Which biaxial strain in the (111) plane puts the band gap of Y2Ti2O7 (Fd-3m) at 2.833 eV, within 0.003 eV? Calculations with LDA in Quantum ESPRESSO settle it. All structures had been relaxed with r2SCAN before these runs. Runs are only available at -1.6, -0.8, 0, +0.8 and +1.6 %.

A first run at +0.8 % gives 2.781 eV.

That falls short, and the direction isn't clear from one run. At +1.6 % I get 2.755 eV.

Drawing a straight line through the last two results gives about −0.80 %. At −0.8 %, the closest setting, the result is 2.825 eV.

That moved the right way but too little. At −1.6 % I get 2.838 eV.

There is no setting that hits 2.833 eV. It falls between the results of the adjacent settings −1.6 % and −0.8 %, both outside the tolerance. Closest: −1.6 %, with 2.838 eV. By linear interpolation the target corresponds to about −1.29 %.